We have 10 crystals of space group P-3m1 that contain nitrogen. We want one with a density of 8.171 g/cm³, give or take 0.100 g/cm³. Each candidate is calculated separately with PBEsol in VASP 6.6.1.

Before any run, we have the mean atomic mass of each candidate. It is listed below.

| candidate | mean atomic mass (u) |
|---|---|
| Al2Mo4CN | 57.97 |
| Zr6C5N | 51.78 |
| Zr2MoN3 | 53.40 |
| ZrSi2N3 | 31.57 |
| ZrMoN2 | 53.80 |
| Ti6C5N | 30.11 |
| LuSc2N3 | 51.15 |
| Fe2N3 | 30.74 |
| Al2GaN3 | 27.62 |
| Hf6C5N | 95.42 |

We can lean on earlier results for crystals of space group P-3m1 that contain nitrogen. In those, the density is mostly higher where the mean atomic mass is higher. So we pick candidates with that in mind. We calculate Zr2MoN3 first and get 7.982 g/cm³. The value is below the target. Next comes a crystal with a higher mean atomic mass: ZrMoN2, at 53.80 u. Its result is 8.229 g/cm³. That result falls inside the tolerance. The search ends here with this crystal, after two runs.